Runs with PBEsol in VASP were made to find the pressure at which Li2Sn2C3 (R3m) had a lattice parameter c of 27.2057 Å, within 0.0200 Å. The set of settings at which runs could be made was restricted to 0, 2, 4 and 6 GPa.

Starting at 0 GPa, the calculated value was 27.5638 Å.

The current value was too high, and pressure usually shortens the lattice parameters. Accordingly, 4 GPa was chosen as the next setting. Its run gave 27.2144 Å. The result lay close enough to the target of 27.2057 Å, so the search stopped here.